## Which of the films that contain zinc has the wanted minimum direct gap

Which of 9 films that contain zinc has a minimum direct gap of 1.293 eV, within 0.040 eV? The minimum direct gap is calculated for one candidate at a time, with r2SCAN in the unnamed code.

Earlier calculations give the mean nearest-neighbour distance of each candidate. The table lists these values.

```
candidate         crystal structure                     film  mean nearest-neighbour distance (Å)
Mg3ZnO4(11-20)                 R-3m                    6.0 Å                                 1.99
ZnCd4Te4Se(100)               I-4m2                    9.0 Å                                 2.69
ZnAlNO(100)                  Pca2_1                    8.2 Å                                 1.81
ZnP2(100)                    Pna2_1                   18.4 Å                                 2.23
Zn2CdHg2Te5(010)               Imm2                    8.9 Å                                 2.70
Zn2CdTe3(100)                 I-4m2                   11.0 Å                                 2.65
MgZn3O4(100)                      –  11 Å, Mg at the surface                                 1.90
ZnGaAgSe3(010)                   Cm                    6.0 Å                                 2.41
Mg4ZnO5(010)                   Immm                    6.3 Å                                 2.09
```

We choose candidates using a trend in earlier results for films that contain zinc. In these, the minimum direct gap is mostly smaller when the mean nearest-neighbour distance is larger.

1. First, ZnGaAgSe3(010) is calculated. The result is 1.980 eV.
2. Too high. A crystal with a larger mean nearest-neighbour distance is next. Zn2CdHg2Te5(010) has 2.70 Å and gives 1.218 eV.
3. Too low. A crystal with a smaller mean nearest-neighbour distance is next. Zn2CdTe3(100) has 2.65 Å and gives 1.935 eV.
4. The value exceeds the target. ZnCd4Te4Se(100), whose mean nearest-neighbour distance is larger at 2.69 Å, is calculated next. It gives 1.756 eV.

The screening stops here with no hit. By the guiding rule and the data so far, the mean nearest-neighbour distance of the wanted crystal should lie between 2.69 Å and 2.70 Å. Among the untried candidates, none has a mean nearest-neighbour distance in this window. The closest value came from Zn2CdHg2Te5(010): 1.218 eV.